For Sr2ZrTiO6 (Pmm2), we search for the pressure that brings the lattice parameter a to 3.988 Å, allowing a deviation of 0.003 Å. All runs use r2SCAN in VASP. Only the following settings are available for runs: 0, 2, 4, 6 and 8 GPa.

At 4 GPa, the starting point, the result is 4.014 Å. Because pressure usually shortens the lattice parameters, a result that is too high points toward 6 GPa. Running at 6 GPa, we obtain 4.000 Å. The linear estimate from the last two runs is about 7.7 GPa. The nearest setting we can use is 8 GPa, and it yields 3.987 Å. We have reached the target of 3.988 Å within the tolerance, which ends the search.